**Density of InAgW2O8 (P2/c) and the biaxial strain in the (001) plane required for a given value**

This entry determines, by calculations with PBEsol in Quantum ESPRESSO, the biaxial strain in the (001) plane that brings the density of InAgW2O8 (P2/c) to 8.14 g/cm³ within 0.01 g/cm³. Results can be obtained at -2.4, -1.6, -0.8 and 0 % and at no other setting.

The initial run is made at 0 % and gives 7.99 g/cm³. The last value was too low, and stretching a crystal usually lowers its density. Accordingly, -0.8 % is tried next and yields 8.06 g/cm³. A straight line through the last two runs reaches the target at about -1.71 %. The nearest available setting, -1.6 %, gives 8.14 g/cm³. That result lies within the tolerance, and the search is complete.